**Search of crystals that contain bismuth for a given formation energy**

Target: a formation energy of −1.03 eV/atom within 0.10 eV/atom, among 13 crystals that contain bismuth. Each candidate is calculated in turn with MACE-MPA-0 in MACE.

Earlier calculations provide the mean nearest-neighbour distance of every candidate, listed below.

| candidate | mean nearest-neighbour distance (Å) |
|---|---|
| Pd2BiSb (P-6m2) | 2.80 |
| Ge4BiSb3Te10 (Pm) | 2.85 |
| Al2CdBi2 (Cmmm) | 2.92 |
| KHf2BiS6 (P4/mmm) | 2.67 |
| Ba2TaBiO6 (Fm-3m) | 2.26 |
| AuPdSnBi (P3m1) | 2.79 |
| NaBiTe2 (I4_1/amd) | 3.14 |
| ZrPbBi2O6 (R32) | 2.17 |
| Lu2BiAs (R-3m) | 2.93 |
| Y4BiAsO4 (C2/m) | 2.46 |
| InBi (CsCl type) | 3.37 |
| Bi2TeO6 (R-3) | 2.05 |
| YBiO4 (I4_1/amd) | 2.09 |

In earlier results for crystals that contain bismuth, the formation energy is mostly higher where the mean nearest-neighbour distance is larger. Candidates are chosen accordingly.

1. The first candidate is Y4BiAsO4, with a formation energy of −2.75 eV/atom.
2. Too low. Next is InBi, whose mean nearest-neighbour distance is larger at 3.37 Å, giving 0.06 eV/atom.
3. A linear estimate from the last two results places the target near a mean nearest-neighbour distance of 3.02 Å. The closest remaining candidate is Lu2BiAs, at 2.93 Å, giving −1.09 eV/atom.

The value falls inside the tolerance, so the search stops with this crystal.